### Density of states near the Fermi level of WMo2 (CdI2 type) as a function of thickness of a film with (10-10) faces

The goal is the thickness of a film with (10-10) faces at which WMo2 (CdI2 type) has a density of states near the Fermi level of 0.702 states/eV per atom, to within 0.020 states/eV per atom. Runs use LDA in SIESTA. The geometries used here were relaxed with PBEsol in a separate step. The calculations can be run at 3.8, 7.7, 11.5 and 15.4 Å and at no other settings.

We start at 7.7 Å and obtain 0.895 states/eV per atom.

The result lies above the target. To find the direction, a second run at 15.4 Å follows, giving 0.636 states/eV per atom.

Between 7.7 Å and 15.4 Å lies the target, so we run at 11.5 Å, which gives 0.693 states/eV per atom.

This is within the tolerance, so the search ends.